Finding a crystal with a set Fermi velocity among crystals of space group P3m1 that contain sulfur

Among 10 crystals of space group P3m1 that contain sulfur, we look for one with a Fermi velocity of 3.107 ×10⁵ m/s within 0.090 ×10⁵ m/s. PBE+D3(BJ) calculations in VASP handle one candidate after the other. We already know the mean atomic mass of every candidate, as the following table shows.

\begin{tabular}{lr}
\hline
candidate & mean atomic mass (u) \\
\hline
NbSeS & 68.0 \\
TiTeS & 69.2 \\
GaAuSeS & 94.4 \\
CoSO & 35.7 \\
TaSeS & 97.3 \\
ScInGeS & 66.1 \\
HfTeS & 112.7 \\
AuBiS2 & 117.5 \\
InCuSeS & 72.3 \\
VSeS & 54.0 \\
\hline
\end{tabular}

For crystals of space group P3m1 that contain sulfur, earlier results link a higher mean atomic mass to a higher Fermi velocity in most cases, and the choice of the next candidate follows this trend.

The search begins with ScInGeS, which gives 2.769 ×10⁵ m/s. Too low, so we choose InCuSeS, whose mean atomic mass is higher at 72.3 u. Its result is 2.665 ×10⁵ m/s. With InCuSeS, the value moves away from the target, which shows that the mean atomic mass is not the only factor at work. Since the value is too low, we move to a higher mean atomic mass and calculate GaAuSeS (94.4 u), which yields 3.143 ×10⁵ m/s. This crystal meets the target, and the search ends.